The aim was to find the biaxial strain in the (001) plane at which the mean nearest-neighbour distance of Sr3HfTi2O9 (P4/mmm) reached 2.1591 Å, within 0.0008 Å. This was determined by calculations with PET-OMat-S in UPET. Calculations could be carried out only at 0, +0.75, +1.5 and +2.25 %.

The first run, at 0 %, gave 2.1432 Å. +0.75 % was tried next and gave 2.1484 Å. It had been chosen because the value was too low and because stretching a crystal usually moves its atoms apart. A linear estimate from the last two runs gave about +2.29 %, and the calculation was therefore made at +2.25 %, the nearest setting, yielding 2.1594 Å. The target of 2.1591 Å was thereby met within the tolerance, and the search ended after three runs.